Problem: find a crystal among 11 crystals that contain cobalt with a longitudinal speed of sound of 2.68 km/s, within 0.06 km/s. Method: calculate the longitudinal speed of sound with MACE-MPA-0 in MACE 0.3.16, candidate by candidate. We begin from earlier calculations, which give the following mean nearest-neighbour distance for the candidates.

```
candidate   structure  mean nearest-neighbour distance (Å)
TiAlCoRh         P4mm                                2.559
Mn5Co3NiPt       P4mm                                2.527
Co2Ir          I4/mmm                                2.532
NbAl5Co4       P4/mmm                                2.501
MnCoPd2          Pmmm                                2.682
FeCoNi6          Pmm2                                2.485
CoCu          WC type                                2.500
Nb2Co3Ir3       P-4m2                                2.670
Co2PtRuSi8     P4/mmm                                2.350
NbCo2Cu          P3m1                                2.538
Cs4MnCoS4        I222                                2.780
```

Earlier results for crystals that contain cobalt show that those with a larger mean nearest-neighbour distance mostly have a lower longitudinal speed of sound. This guides the choice.

1. For the first candidate, CoCu, the calculation gives 5.21 km/s.
2. The value exceeds the target, which points to a crystal with a larger mean nearest-neighbour distance. Cs4MnCoS4 has 2.780 Å, and its calculation gives 2.66 km/s.

No further crystals need to be checked, since this one is within the tolerance of the target.